Which of these 11 crystals that contain tin has a basal-plane phonon-limited resistivity at 300 K of 13.8 μΩ cm, within 0.5 μΩ cm? We find out by calculating one candidate after another with PBEsol in the unnamed plane-wave code.

For every candidate, the Drude plasma energy is available from earlier calculations. They are listed below.

```
candidate  structure  Drude plasma energy (eV)
CuPdSnSb        P3m1                       7.0
InNi3Sn2      P6/mmm                       4.4
AgAuSn2        P-3m1                       7.2
CuAgSn2        P-3m1                       7.5
AgPdSnSb        P3m1                       6.3
InAuPd2Sn       P3m1                       6.1
AuPdSnSb        P3m1                       6.5
CuAuSn2        P-3m1                       7.8
CuAuPdSn2       P3m1                       5.9
SrMg2InSn       I4mm                       4.1
InCuSn          R-3m                       7.4
```

Among crystals that contain tin, a higher Drude plasma energy has mostly gone with a lower basal-plane phonon-limited resistivity at 300 K in earlier results, so the search uses that.

CuAuPdSn2 first. Its basal-plane phonon-limited resistivity at 300 K is 19.9 μΩ cm. The result is above the target, so we move to a higher Drude plasma energy. CuAgSn2 has 7.5 eV and gives 7.0 μΩ cm. Linear estimate from the last two results: a Drude plasma energy of about 6.7 eV. The closest remaining candidate is AuPdSnSb (6.5 eV). Result: 12.8 μΩ cm. A linear estimate puts the required Drude plasma energy at about 6.3 eV. Among the remaining crystals AgPdSnSb, at 6.3 eV, is nearest. Its result is 12.2 μΩ cm. The result for AgPdSnSb moved away from the target, against the rule of thumb. So the Drude plasma energy is not all that counts. The search goes on. Since that is too low, we pick a crystal with a lower Drude plasma energy, namely InAuPd2Sn at 6.1 eV. It gives 13.9 μΩ cm. That settles it. This crystal is the one looked for.